Using PBEsol in the unnamed plane-wave code, I searched for the biaxial strain in the (110) plane at which the electron–phonon coupling constant of CoSi2 (fluorite) equals 0.389, within a tolerance of 0.005. The calculations can only be carried out at 0, +1, +2 and +3 %, so the answer is limited to these settings.

A first run at 0 % gave a value of 0.380.

+1 % was tried next, because the first run, made at the end of the range of settings, gave a value that was too low and left candidates on one side only. It gave 0.392.

With this result the target is met within the tolerance, after two runs.

If one interpolates between the runs, a value of exactly 0.389 corresponds to about +0.75 %.